The question is at which biaxial strain in the (11-20) plane the in-plane stress of Ta2Al3C4 (P6_3/mmc) comes to −4.27 GPa, within 0.80 GPa. It was answered by calculations with PBEsol using Quantum ESPRESSO 7.5. No settings other than -2, -1, +1 and +2 % can be used in the calculations.

Initially, a value of −8.75 GPa was obtained at −2 %. Because more stretching needs more tensile stress, a value that is too low indicates on which side the next setting should lie. Accordingly, −1 % was tried, with a result of −4.28 GPa. As this falls within the tolerance, no further settings were examined.